The question is at which biaxial strain in the (111) plane the minimum direct gap of Cs2AgSbCl6 (Fm-3m) comes to 2.656 eV to within 0.004 eV. It is answered by calculations with r2SCAN in VASP. No setting other than 0, +1.2, +2.4 and +3.6 % can be used in the runs.

Run 1, at 0 %, gives 2.663 eV. The first run used an end setting of the range and its result was too high, so only settings on one side remain. The next is +2.4 %, which gives 2.574 eV.

Bracket: 0 % to +2.4 %. Next run at +1.2 %, within the bracket: 2.654 eV. The value is within the tolerance, which ends the search after three runs. Exactly 2.656 eV would, by interpolation, correspond to about +0.93 %.